**Search among crystals of space group Cm for a target minimum direct gap**

Among 13 crystals of space group Cm, we looked for a minimum direct gap of 0.8 eV to within 0.2 eV, calculating one candidate at a time with r2SCAN in VASP. All calculations started from structures that had been relaxed with PBEsol.

Each candidate's mean atomic mass was available before the search:

```
candidate,mean atomic mass (u)
AlGa2N3,35
Ga4InSb2As3,86
MgZnTe2,86
AlInBN3,32
LiInMoO4,40
Y4Sc2GaInN8,46
Ge3PbSe4,93
Sc2GaBiO6,46
SiGe3,61
Al3GaIn2N6,39
Al7GaN8,23
ScAlO3,24
Ga2PN,46
```

For crystals of space group Cm, earlier results indicated that the minimum direct gap is mostly smaller where the mean atomic mass is higher. The choice was guided by this.

First calculated was LiInMoO4, with a minimum direct gap of 2.6 eV.

Since the result was too high, we chose SiGe3, with a higher mean atomic mass (61 u). Its result was 0.7 eV.

This was the crystal we were looking for, so the search ended after two runs.